For Bi2TeO6 (Cmce), the strain along [010] under uniaxial stress giving a volume per atom of 13.330 Å³, within 0.010 Å³, was sought. The runs used r2SCAN in VASP 6.6.1. Runs were available for -1, 0, +1 and +2 %, and only for these.

Starting at 0 %, the calculation returned 13.407 Å³. It is known that stretching a crystal usually gives it more volume. With the value too high, -1 % was chosen next and gave 13.329 Å³. This was within the tolerance, and the search ended after two runs.